To find the biaxial strain in the (001) plane at which ZrHfO4 (Pc) attains a mean nearest-neighbour distance of 2.050 Å, within 0.001 Å, we performed a series of r2SCAN calculations with VASP. Since runs are possible only at -1.5, -1, -0.5 and 0 %, the answer is restricted to these values.

At 0 %, the initial run gives 2.061 Å. It is known that stretching a crystal usually moves its atoms apart. As the current result was too high, this pointed to -1 % as the next setting, and the run there gave 2.054 Å. A straight line through the last two results reaches the target at about -1.57 %. The nearest available setting is -1.5 %, which gives 2.050 Å. The result is thus within the tolerance, and the search concluded after three runs in total.

All calculations referred to in the preceding paragraphs are gathered in the table below, listed chronologically.

```
strain (%)	mean nearest-neighbour distance (Å)
0	2.061
-1	2.054
-1.5	2.050
```